The aim here is to find the biaxial strain in the (001) plane that gives AlInCu2S4 (I-4) a strain normal to the plane of -2.51 %, within 0.30 %. I ran the calculations with PET-OMat-S in UPET. The available settings are -2, -1, +1 and +2 %. No runs are possible between or beyond these values.

The search began at -1 %, with a result of 1.27 %. At this point the result was too high. It is known that a crystal that is stretched in a plane usually gets thinner across it, and that told me which side to search on. The next setting was +2 %, with a result of -2.54 %. Since this lies within the tolerance, no further runs were needed. The search took two runs in total.